# Adjusting biaxial strain in the (001) plane to reach a target density for Ba2TiSnO6 (P4/mmm)

To identify the biaxial strain in the (001) plane giving a density of 6.63 g/cm³ (tolerance 0.01 g/cm³) for Ba2TiSnO6 (P4/mmm), we performed r2SCAN calculations in the unnamed plane-wave code at several settings. Runs are available at -1.6, -0.8, 0, +0.8 and +1.6 % and at no other settings.

We began at 0 %, which yields 6.65 g/cm³. The value obtained so far is too high. Since stretching a crystal usually lowers its density, the next run was made at +0.8 %, which gives 6.58 g/cm³. Neither 0 % nor +0.8 %, which are neighbours among the available settings, gives a result within the tolerance, although the target of 6.63 g/cm³ lies between the two. The closer is 0 %, at 6.65 g/cm³. A straight-line estimate between the two results places the target at approximately +0.23 %.